Of 10 crystals of space group Pm that contain nitrogen, I want the one whose formation energy is −0.9522 eV/atom, within 0.0300 eV/atom. Calculations with rVV10 in the unnamed plane-wave code are done for one candidate at a time. Below, the candidates are listed with their mean nearest-neighbour distance, taken from earlier calculations.

\begin{tabular}{lr}
\hline
candidate & mean nearest-neighbour distance (Å) \\
\hline
Al4B4AsN7 & 1.605 \\
Ag2C2SN2O & 1.485 \\
Al4B4PN7 & 1.600 \\
Au2C2SN2O & 1.464 \\
NbV2CN2 & 1.983 \\
Cu2C2SN2O & 1.421 \\
Zr2NbCN2 & 2.209 \\
NbW2CN2 & 2.066 \\
Ta2NbCN2 & 2.109 \\
Na2C2SN2O & 1.547 \\
\hline
\end{tabular}

Among crystals of space group Pm that contain nitrogen, the mean nearest-neighbour distance and the formation energy have mostly moved in opposite directions in earlier results: where the mean nearest-neighbour distance is larger, the formation energy is usually lower. The search uses this as a guide.

1. The first candidate is NbW2CN2, and its formation energy comes out as −0.3995 eV/atom.
2. Too high, so I pick Zr2NbCN2, whose mean nearest-neighbour distance is larger at 2.209 Å. Its result is −0.9721 eV/atom.

That matches the target of −0.9522 eV/atom, and the search stops after two runs.